# Finding a crystal with a wanted band gap among crystals of space group R3 that contain oxygen

This search covers 11 crystals of space group R3 that contain oxygen. The aim is a band gap of 2.91 eV, with a tolerance of 0.10 eV, and the band gap is computed with WC in GPAW for one candidate at a time. We did not relax the structures with the same method. They had been relaxed with r2SCAN before these calculations. The mean atomic mass is already known for each candidate and is listed in the table below.

| candidate | mean atomic mass (u) |
|---|---|
| ScAl2GaO6 | 26.5 |
| NaTi2BiO6 | 42.4 |
| Ti3Ag2P6TeO24 | 29.4 |
| Ta2VMoO6 | 60.5 |
| Al3In3WO12 | 42.2 |
| ScGa2InO6 | 39.5 |
| NaLiNb2O6 | 31.2 |
| Ti3CuAgP6TeO24 | 28.1 |
| Ta3MoO6 | 73.5 |
| InCuSn2O6 | 51.2 |
| Ti3Cu2P6TeO24 | 26.9 |

Within crystals of space group R3 that contain oxygen, earlier results link a higher mean atomic mass to a smaller band gap in most cases. This relation shapes the choice of candidates.

We started with Ta3MoO6, which gives 0.00 eV. Too low. We therefore moved to a lower mean atomic mass and took NaTi2BiO6, with 42.4 u. It yields 2.74 eV. A linear estimate from the two most recent results gives a mean atomic mass of about 40.5 u. The nearest remaining crystal is ScGa2InO6, with 39.5 u, and it gives 2.75 eV. That is too low, so the next candidate should have a lower mean atomic mass. We chose NaLiNb2O6, whose mean atomic mass is 31.2 u, and it gives 3.27 eV. After four runs, we stop here without a suitable crystal. To meet the target of 2.91 eV, the mean atomic mass should lie between 31.2 u and 39.5 u, as both our results and the search rule indicate. No remaining candidate has mean atomic mass in that interval. The closest we came was ScGa2InO6, with 2.75 eV.